Among 11 crystals of space group P2_1/m, we look for one whose minimum direct gap comes to 2.663 eV, allowing 0.200 eV either way. We calculate the minimum direct gap with PBE0@PBE in GPAW, one crystal at a time. The atomic positions and cell shapes come from an earlier relaxation with PBEsol.

The table below lists the mean atomic mass of each candidate, which is already known:

```json
[
  {"candidate": "AgBi2S3Cl", "mean atomic mass (u)": 93.9},
  {"candidate": "GaBiS3", "mean atomic mass (u)": 75.0},
  {"candidate": "Y2O3", "mean atomic mass (u)": 45.2},
  {"candidate": "ZrSi2N4", "mean atomic mass (u)": 29.1},
  {"candidate": "InBiS3", "mean atomic mass (u)": 84.0},
  {"candidate": "LaYO3", "mean atomic mass (u)": 55.2},
  {"candidate": "HfSi2N4", "mean atomic mass (u)": 41.5},
  {"candidate": "AlBiS3", "mean atomic mass (u)": 66.4},
  {"candidate": "ZrHfO4", "mean atomic mass (u)": 55.6},
  {"candidate": "Si2CN4", "mean atomic mass (u)": 17.7},
  {"candidate": "Bi4SeS5", "mean atomic mass (u)": 107.5}
]
```

When we choose among the candidates, a pattern from earlier results helps. In crystals of space group P2_1/m, those with a higher mean atomic mass mostly have a smaller minimum direct gap.

We begin the search with ZrSi2N4. The result is 4.005 eV.

Since the value exceeds the target, the next candidate should have a higher mean atomic mass. The calculation for LaYO3, whose mean atomic mass is 55.2 u, gives 6.701 eV.

The result for LaYO3 does not follow the rule of thumb and moves away from the target. So we should not rely on the mean atomic mass alone. The search continues. To bring the value down, a crystal with a higher mean atomic mass is needed. AgBi2S3Cl, with a mean atomic mass of 93.9 u, gives 2.630 eV.

That is within the tolerance, which means we have found the crystal we wanted.